Calculations with PBEsol in VASP are used to find at which strain along [100] under uniaxial stress the transverse strain of AlInAs2 (P-4m2) equals 0.213 %, within 0.040 %. Calculations are available only at -1.6, -0.8, +0.8 and +1.6 %.

The calculation at -1.6 %, the first in the series, gives 0.443 %. The value found up to this point is too high. A crystal that is stretched in one direction usually shrinks across it, so the search moves to -0.8 %, where the result is 0.224 %. The target is reached within the tolerance, and the search finishes here.